Finding the biaxial strain in the (0001) plane that gives SiC (P6_3mc) a chosen density

For SiC (P6_3mc), we look for the biaxial strain in the (0001) plane at which the density comes to 3.123 g/cm³, within 0.005 g/cm³. Each run is a calculation with CHGNet 0.3.0 in the chgnet package. Calculations are available only at the following settings: -1.5, -0.75, 0, +0.75 and +1.5 %.

The search begins at 0 %, where the result is 3.173 g/cm³.

The value so far is too high. Since stretching a crystal usually lowers its density, the next setting should lie on the side this indicates, so we try +1.5 %. It gives 3.124 g/cm³. At +1.5 % we obtain 3.124 g/cm³, which meets the target. In total the search needed two runs.